In this example, the question is at which strain along [100] under uniaxial stress the density of Co4Pd (Cmcm) reaches 9.496 g/cm³, within 0.010 g/cm³. To answer it, we run calculations with PBE in Quantum ESPRESSO. Before you choose, check which settings are available. The calculations exist only for -3, -1.5, 0, +1.5 and +3 %.

The first calculation, at -1.5 %, gives 9.597 g/cm³. So far the value is too high. Since stretching a crystal usually lowers its density, the next setting should lie on the side this points to, so we try +1.5 %. It gives 9.496 g/cm³. Here the result matches the target of 9.496 g/cm³ within the tolerance, and the search ends.